### Search over pressure for a target lattice parameter c in Ga2S3 (Imm2)

For Ga2S3 (Imm2), we vary the pressure until the lattice parameter c matches 5.02 Å within 0.01 Å. All runs use LDA in VASP 6.6.1. The available settings are limited to 0, 2, 4 and 6 GPa.

We start at 0 GPa and obtain 5.19 Å. The current value is too high. Since pressure usually shortens the lattice parameters, the next run uses 4 GPa and gives 5.02 Å. The result meets the target of 5.02 Å within the tolerance, so the search stops after two runs.